## Surface energy across a set of films that contain zinc

We search 12 films that contain zinc for a surface energy of 0.153 J/m², within 0.030 J/m², calculating one candidate at a time with SevenNet-0 in SevenNet 0.13.0. Earlier calculations give the mean nearest-neighbour distance for every candidate, as shown in the following table.

| candidate | crystal structure | film | mean nearest-neighbour distance (Å) |
|---|---|---|---|
| MgZnCd3Te5(11-20) | R3m | 6.8 Å | 2.748 |
| MgZnCdO3(11-20) | P3m1 | 6.3 Å | 2.002 |
| ScZnAlO4(11-20) | R3m | 8.0 Å | 1.908 |
| ZnGeP2(110) | I-42d | 7.8 Å | 2.326 |
| ZnCdO2(11-20) | P3m1 | 13.5 Å | 2.023 |
| ZnSb(010) | Pbca | 11.7 Å | 2.613 |
| ZnWO4(001) | P2/c | 5.0 Å | 1.832 |
| MgZn2Te3(11-20) | P3m1 | 4.4 Å | 2.637 |
| VZn3(111) | Cu3Au type | 4.3 Å | 2.546 |
| Zn3CdHgS5(11-20) | R3m | 7.8 Å | 2.370 |
| LuZnCuAs2(11-20) | P3m1 | 8.1 Å | 2.522 |
| Mg2Zn3Se2S3(11-20) | R3m | 3.9 Å | 2.346 |

Earlier results for films that contain zinc show that those with a larger mean nearest-neighbour distance mostly have a lower surface energy. This trend guides the choice of candidates.

The search begins with ScZnAlO4(11-20). Its surface energy is 1.062 J/m². This lies above the target. With its larger mean nearest-neighbour distance of 2.637 Å, MgZn2Te3(11-20) is calculated next and gives 0.166 J/m². The crystal matches the target value 0.153 J/m² within the tolerance, which ends the search.